## The density of Ba2HfTiO6 (P4/mmm) as a function of biaxial strain in the (100) plane

The question here: at what biaxial strain in the (100) plane does the density of Ba2HfTiO6 (P4/mmm) reach 7.109 g/cm³, within 0.020 g/cm³? We answer it with PBE calculations in VASP. Only the settings -1.6, -0.8, 0, +0.8 and +1.6 % can actually be computed here.

Starting at 0 %, we obtain 7.075 g/cm³. The current value is too low. From physics, stretching a crystal usually lowers its density, so the search moves on to -0.8 %. The result is 7.154 g/cm³. Neither -0.8 % nor 0 % gives a result within the tolerance, although the target of 7.109 g/cm³ lies between them. Of the two, 0 % comes closest with 7.075 g/cm³. Drawing a straight line between the two results, we would reach the target at about -0.34 %.